### Which pressure gives K3Bi (Fm-3m) the minimum direct gap I want

I wanted the pressure at which K3Bi (Fm-3m) has a minimum direct gap of 1.133 eV, to within 0.020 eV. To find it, I ran r2SCAN in GPAW 26.7.0. I have 0, 0.5, 1 and 1.5 GPa to choose from when setting up runs, and nothing in between.

First run: 0 GPa, result 0.800 eV.

The next run uses 0.5 GPa and gives 0.918 eV. I chose it because the first run, made at the extreme setting, gave a result that was too low, so only settings on one side were left.

The linear estimate from the last two points is about 1.41 GPa. I ran the closest available setting, 1.5 GPa, and got 1.132 eV.

That is close enough to 1.133 eV, so I ended the search here.